Aim: to find the strain along [010] under uniaxial stress at which the transverse strain of Ni3PdRu4Si4 (Pm) reaches 0.196 %, within 0.040 %. Method: PBEsol calculations in CP2K. The available settings are limited to -1, -0.5, +0.5 and +1 %, and each run uses one of these.

The first run is made at +1 % and gives −0.365 %. The current result is too low. It is known that a crystal that is stretched in one direction usually shrinks across it, so the search moves to +0.5 %, where the value is −0.187 %. On a linear estimate the target lies at about −0.58 %. Of the settings available, −0.5 % is nearest. It gives 0.177 %. The value is within the tolerance, which ends the search after three runs.